Calculations with SevenNet-0 in SevenNet 0.13.0 were used to determine the biaxial strain in the (001) plane at which AgGe2BiP4 (I-4) attains a volume per atom of 23.93 Å³, within 0.02 Å³. Only the settings -1, 0, +1 and +2 % are accessible in the present set of runs.

Starting from +2 %, we obtain 24.02 Å³. At this stage the result was too high. It is known that stretching a crystal usually gives it more volume, so +1 % was chosen next, giving 23.96 Å³. That step was correct in direction but too short. At 0 %, further on, the result is 23.88 Å³. Linear interpolation between the results for the adjacent settings 0 % and +1 % reaches the target of 23.93 Å³ at about +0.6 %, but no available setting lies there. Both results fall outside the tolerance, and the closer one, 23.96 Å³, belongs to +1 %.